Among 8 crystals of the CdI2 type that contain fluorine, the search looks for a volume per atom of 16.96 Å³, within 0.30 Å³. Each candidate is calculated in turn with PBE in VASP.

Each candidate's mean atomic mass is known beforehand, as listed below.

```
candidate	mean atomic mass (u)
CrF2	30.0
WF2	73.9
CdF2	50.1
PbF2	81.7
Sn2F	85.5
Y2F	65.6
CuF2	33.8
LaF2	59.0
```

Guide for crystals of the CdI2 type that contain fluorine, from earlier results: a higher mean atomic mass mostly comes with a larger volume per atom. The search starts with CuF2, which gives 14.11 Å³. The result falls short, so the search moves to a higher mean atomic mass: CdF2 (50.1 u) yields 17.05 Å³. This is the crystal that was sought, and the search ends.